The strain along [0001] under uniaxial stress needed for a given uniaxial stress of GeSiC2 (P-6m2)

To find the strain along [0001] under uniaxial stress at which GeSiC2 (P-6m2) has a uniaxial stress of −0.360 GPa within 0.050 GPa, runs at several settings are calculated with PET-OMAD-S+D3(BJ) in UPET 0.3.1. Calculations are available only at -1, -0.5, +0.5 and +1 %.

A first run at +1 % yields 0.562 GPa.

The value found up to this point is too high. More stretching needs more tensile stress, so the search moves to −0.5 %, where the result is −0.336 GPa. The result is within the tolerance, and with that the search is complete after two runs.